**Locating the share of Sn replaced by Ge that sets the formation energy of MgSn3O4 (P2_1/m)**

We searched for the share of Sn replaced by Ge at which the formation energy of MgSn3O4 (P2_1/m) equals -1.51 eV/atom to within 0.01 eV/atom. All runs used PBEsol as implemented in VASP. The accessible settings are restricted to 0, 16.7, 50, 83.3 and 100 %.

A first calculation at 16.7 % yielded -1.61 eV/atom.

Since one run alone gives no direction and the value was too low, a second run followed at 83.3 %. It yielded -1.53 eV/atom.

A straight line through the last two runs reaches the target at about 100 %. The nearest available setting is 100 %, which gave -1.51 eV/atom.

This lies within the tolerance of the target value. No further runs are needed.